**A search over share of Ca replaced by Pb for a given maximum zone-centre vibration frequency in CaTe (rock salt)**

At what share of Ca replaced by Pb does the maximum zone-centre vibration frequency of CaTe (rock salt) come to 173.28 cm⁻¹, within 5.00 cm⁻¹? Calculations with PET-OMAD-S in UPET 0.3.1 will settle this. The calculations are limited to a fixed set of settings, namely 0, 25, 50, 75 and 100 %, and no values in between are available.

A first run at 100 % yields 71.52 cm⁻¹. The first run used a setting at one end of the available range, and its value came out too low. Only settings on one side remain, so the next run uses 75 %. It gives 142.78 cm⁻¹.

The last step went the right way but not far enough, so we go on to 50 %. This gives 149.90 cm⁻¹. That moved toward the target without reaching it. The next run is further on, at 0 %, and gives 176.12 cm⁻¹. This result is within the tolerance, so the search is finished.